The question is at which biaxial strain in the (0001) plane the mean nearest-neighbour distance of MgZnAl3GaO8 (R3m) reaches 1.916 Å, within 0.001 Å. I answer it with PBEsol calculations in VASP. I can run the calculations only at the following settings: -1.6, -0.8, 0, +0.8 and +1.6 %.

I begin with a run at 0 % and obtain 1.930 Å.

The result so far is too high. Since stretching a crystal usually moves its atoms apart, I move to -1.6 %, which gives 1.916 Å. This is close enough to 1.916 Å, so no further run is needed.